# Volume per atom of Sb2AsPO10 (C2) as a function of strain along [001] under uniaxial stress

At which strain along [001] under uniaxial stress does the volume per atom of Sb2AsPO10 (C2) come to 13.360 Å³? The answer is found by calculations with PBE in VASP 6.6.1. A deviation of up to 0.020 Å³ is accepted. Runs are possible only at the following settings: -2.25, -1.5, -0.75 and 0 %.

The first run is at 0 %. It gives 13.483 Å³. The current value is too high. It is known that stretching a crystal usually gives it more volume. The search therefore moves to −0.75 %, which gives 13.397 Å³.

The direction was right, but the step was too small. A run at −1.5 %, further along, follows. The result is 13.311 Å³. The search ends without a match. The settings −1.5 % and −0.75 % are adjacent, and their results bracket the target of 13.360 Å³. Neither is close enough. The nearest result is 13.397 Å³, from −0.75 %. Interpolating linearly between them gives about −1.07 %.